Here we search for the share of Al replaced by B that gives InAlN2 (P3m1) a density of 5.358 g/cm³, within 0.030 g/cm³, using TPSS in VASP. The choice is limited to 0, 33.3, 66.7 and 100 %, the only settings at which runs can be made.

We start at 100 % and get 5.986 g/cm³. The first result, taken at an end of the range, was too high. That leaves settings on one side only, so we go on with 66.7 %, which yields 5.806 g/cm³. That step went the right way but not far enough, so we go on to 0 %. It gives 5.361 g/cm³. That is close enough to the target of 5.358 g/cm³, and we are done after three runs.